The aim of this part is to find the biaxial strain in the (0001) plane at which the mean nearest-neighbour distance of InSe (R3m) reaches 2.649 Å, to within 0.001 Å, using PBE+D3(BJ) calculations in GPAW 26.7.0. Only the settings -0.75, 0, +0.75 and +1.5 % were available for the runs.

I started with a run at +1.5 %, which gives 2.669 Å. Physics gives a clear hint here: stretching a crystal usually moves its atoms apart. With the value too high, the next setting to try was 0 %, and it produced 2.655 Å.

The last two runs give a straight line that meets the target at roughly -0.64 %, and the run at the closest available setting, -0.75 %, gives 2.649 Å. This value is sufficiently close to the target, and so no further runs were needed.